This section searches 15 crystals that contain magnesium for one with a minimum direct gap of 4.26 eV. A deviation of 0.10 eV is allowed. Each candidate is calculated separately with HSE06 in VASP 6.6.1. The crystal structures had been relaxed with r2SCAN before these calculations.

The following table gives the mean atomic mass of each candidate, which is already known.

```
candidate,structure,mean atomic mass (u)
MgAu2GeSe4,I-42m,100.8
MgSb2O6,P4_2/mnm,40.4
LiMgP,half-Heusler,20.7
MgTiS3,Cm,33.7
MgTiSe3,R-3,61.8
Mg4TeSeS2,Cm,46.0
BaMg2Sb2,P-3m1,85.9
Mg2Al3GaO8,R-3m,23.4
MgZn2Se2S,Imm2,57.5
Ca2Mg4Bi3As,P3m1,87.9
Mg2ZrTiO6,P4/mmm,28.4
MgZn7Se2S6,P3m1,52.0
MgCd4Se5,I-4m2,86.9
Cs2Mg2SbP,P4mm,77.9
Mg2FeH6,Fm-3m,12.3
```

Among crystals that contain magnesium, a higher mean atomic mass mostly goes with a smaller minimum direct gap. This is known from earlier results. It helps us choose the next candidate.

The search begins with MgSb2O6. Its minimum direct gap is 3.14 eV. The last result is below the target. So I looked for a lower mean atomic mass. LiMgP has a mean atomic mass of 20.7 u and gives 3.33 eV. The result falls short of the target. The next crystal needs a lower mean atomic mass. Mg2FeH6 fits this with 12.3 u. Its result is 4.24 eV. The result lies within the tolerance. This crystal is the answer, found after three runs.